# Search over biaxial strain in the (001) plane for a target maximum zone-centre phonon frequency without LO shift in Ga4As3P (Amm2)

The aim here is to find the biaxial strain in the (001) plane at which Ga4As3P (Amm2) has a maximum zone-centre phonon frequency without LO shift of 336.2 cm⁻¹, within 1.0 cm⁻¹. The maximum zone-centre phonon frequency without LO shift was calculated with PET-OMat-S in UPET. The setting can take only the values -3, -1.5, 0, +1.5 and +3 %, and no other values were available for the calculations.

The search begins at 0 %, with a result of 323.6 cm⁻¹.

This lies below the target. To learn in which direction the value changes, a second run was made at −1.5 %, giving 329.9 cm⁻¹.

A straight line through the last two runs reaches the target at about −3.0 %. The nearest available setting is −3 %, which gives 336.6 cm⁻¹.

This is within the tolerance, so the search is complete.